We look for a crystal with an electron affinity of 5.111 eV, allowing 0.040 eV, among 11 sheets that contain selenium. One candidate at a time is calculated with PBE in GPAW 26.7.0. Before these calculations, the structures had been relaxed with another method, PBEsol.

Values of the band gap for all candidates, known from earlier calculations, are given here.

```
candidate    band gap (eV)
MgAl2Se4               1.4
ZrHf2Se2S4             0.8
Bi6Te6SeS2             0.9
HfSe2                  0.5
HfSn3Se3S5             0.4
GeSnSe2S2              0.5
Zr2SeS3                0.6
Bi6Te6Se2S             0.9
Hf3Se2S4               0.8
Zr2Hf2Se5S3            0.6
Zr3Se2S4               0.8
```

For sheets that contain selenium, previous results suggest a simple guide: where the band gap is larger, the electron affinity is mostly smaller. The candidates are picked with this in mind.

We begin with GeSnSe2S2. Its electron affinity comes out as 5.559 eV.

Because this is too high, we try Zr2SeS3, which has a larger band gap (0.6 eV), and obtain 5.316 eV.

The value is too high. A larger band gap should help, so ZrHf2Se2S4 (0.8 eV) is next. Its result is 5.101 eV.

The search ends with ZrHf2Se2S4, whose value of 5.101 eV meets the target of 5.111 eV. It took three runs.